# Finding the biaxial strain in the (0001) plane that gives NbWCN (P3m1) a chosen mean nearest-neighbour distance

The goal is to find the biaxial strain in the (0001) plane that gives NbWCN (P3m1) a mean nearest-neighbour distance of 2.1685 Å, within 0.0010 Å. Calculations with PET-OMAD-S in UPET are used for this. The calculations can only be done at -1.2, 0, +1.2 and +2.4 %.

A first run is made at 0 %. It gives 2.1774 Å.
So far the result is too high. Since stretching a crystal usually moves its atoms apart, the next setting should be −1.2 %. The run with −1.2 % gives 2.1686 Å.
The result matches 2.1685 Å within the tolerance. So the search stops after two runs.